This memo tracks a search through 9 zinc vacancies for a defect formation energy of 2.652 eV, within 0.100 eV. Each candidate is run separately with PBEsol in SIESTA.

For each candidate, the maximum shift of a host atom from earlier calculations is listed below.

| candidate | crystal structure | defect | max. shift of a host atom (Å) |
|---|---|---|---|
| MgZn2O3 | P3m1 | Zn vacancy (site 2 of 4), cell of 35 atoms | 0.2 |
| Zn3P2S8 | P-4n2 | Zn vacancy (site 1 of 2), cell of 25 atoms | 0.7 |
| Zn3CdO4 | P3m1 | Zn vacancy (site 1 of 3), cell of 31 atoms | 0.2 |
| Zn5HgSe6 | Pm | Zn vacancy (site 1 of 5), cell of 23 atoms | 0.3 |
| Mg3Zn5Se4S4 | Pm | Zn vacancy (site 4 of 5), cell of 31 atoms | 0.1 |
| ZnBeSe2 | P3m1 | Zn vacancy, cell of 35 atoms | 0.3 |
| ZnHgSe2 | P3m1 | Zn vacancy (site 3 of 3), cell of 35 atoms | 0.2 |
| ZnHg3Se2S2 | Pmm2 | Zn vacancy, cell of 31 atoms | 0.4 |
| MgZn4O5 | R3m | Zn vacancy (site 2 of 4), cell of 29 atoms | 0.2 |

Within zinc vacancies, the defect formation energy is mostly lower when the maximum shift of a host atom is larger, based on earlier results. We lean on that here. First up is the Zn vacancy in Zn3CdO4, with a defect formation energy of 5.694 eV. The result is above target, so a larger maximum shift of a host atom is called for. The Zn vacancy in ZnHg3Se2S2 has 0.4 Å and comes out at 2.896 eV. Since the value is too high, we try the Zn vacancy in Zn3P2S8, which has a larger maximum shift of a host atom of 0.7 Å. Result: 2.718 eV. This is the crystal we were looking for, so the search stops after three runs.